The task is to find, among 12 films that contain tin, a crystal with a work function of 4.629 eV, give or take 0.030 eV. Calculations with PBEsol, carried out in VASP, are made for one candidate after another. The mean nearest-neighbour distance of every candidate is already known from earlier calculations, as the following table shows.

| candidate | crystal structure | film | mean nearest-neighbour distance (Å) |
|---|---|---|---|
| LiMgSn(110) | half-Heusler | 9.0 Å | 2.76 |
| Ag2PdSn(100) | Pmn2_1 | 4.7 Å | 2.76 |
| AlSnBrN2(100) | I-4m2 | 7.4 Å | 2.00 |
| In2Sn(001) | – | 7 Å, In at the surface | 3.24 |
| Fe3Sn(0001) | P6_3/mmc | 8.5 Å | 2.50 |
| Hf2NiPtSn2(11-20) | R3m | 8.7 Å | 2.58 |
| NaSnSb(10-10) | P6_3mc | 14.9 Å | 2.97 |
| PtSn(10-10) | NiAs type | 10.7 Å | 2.70 |
| NiAg2Sn(100) | Pmn2_1 | 9.1 Å | 2.69 |
| Y2AlSi2Sn(010) | C2/m | 6.2 Å | 2.74 |
| IrSn(10-10) | NiAs type | 10.4 Å | 2.64 |
| HfSn(11-20) | R-3m | 8.0 Å | 2.96 |

For films that contain tin, earlier results suggest that the mean nearest-neighbour distance and the work function tend to move in opposite directions: a larger mean nearest-neighbour distance mostly comes with a smaller work function. This guides the choice of candidates. The first candidate is AlSnBrN2(100), and its work function comes out as 5.309 eV. Since the value lies above the target, we turn to a crystal with a larger mean nearest-neighbour distance, namely Fe3Sn(0001) with 2.50 Å, and obtain 4.636 eV. This crystal is therefore the one the search was looking for.